## A search among films that contain gallium for a given ionisation energy: progress report

Among 9 films that contain gallium, we want one with an ionisation energy of 5.744 eV, accepting a deviation of up to 0.080 eV. The candidates are run one by one with LDA in VASP 6.6.1.

Below are the values of mean nearest-neighbour distance for all candidates, as obtained in earlier calculations.

| candidate | crystal structure | film | mean nearest-neighbour distance (Å) |
|---|---|---|---|
| Sc3Ga2N5(100) | C2/m | 3.5 Å | 2.004 |
| GaIn2AsP2(010) | Imm2 | 18.3 Å | 2.417 |
| AlGaO3(100) | C2/m | 5.8 Å | 1.825 |
| GaInBiAs(11-20) | P3m1 | 4.3 Å | 2.502 |
| GaN(110) | zinc blende | 9.5 Å | 1.887 |
| Ga2SbP(110) | – | 9 Å, P at the surface | 2.430 |
| ScAl2GaN4(110) | – | 8 Å, Ga at the surface | 2.036 |
| Ga3As2N(11-20) | P3m1 | 3.7 Å | 2.110 |
| Ga2O3(100) | C2/m | 11.8 Å | 1.851 |

Among films that contain gallium, a larger mean nearest-neighbour distance has mostly gone together with a lower ionisation energy in earlier results. That trend helps decide which candidate to try next. We started with Ga2O3(100), which gives 7.303 eV. That is too high, so the next candidate should have a larger mean nearest-neighbour distance. We chose GaIn2AsP2(010), whose mean nearest-neighbour distance is 2.417 Å, and it gives 5.132 eV. The target lies higher, so we went to a crystal with a smaller mean nearest-neighbour distance: Ga3As2N(11-20), at 2.110 Å, which gives 5.743 eV. The result lies close enough to 5.744 eV, which makes this crystal the one we wanted. The search ended after three runs.